SevenNet-0+D3(BJ) calculations in SevenNet are used to find at which pressure the mean nearest-neighbour distance of W2Te3Se (P-3m1) equals 2.6479 Å, within 0.0009 Å. Calculations can be carried out only at the following settings: 0, 1, 2 and 4 GPa.

The first run, at 0 GPa, gives 2.6658 Å. It is known that pressure usually brings the atoms closer together. With the current value too high, the search moves to 1 GPa, and the run returns 2.6609 Å.

A straight line through the last two runs reaches the target at about 3.7 GPa. The nearest available setting is 4 GPa, which gives 2.6476 Å. This meets the target of 2.6479 Å within the tolerance, and no further runs are needed after three runs.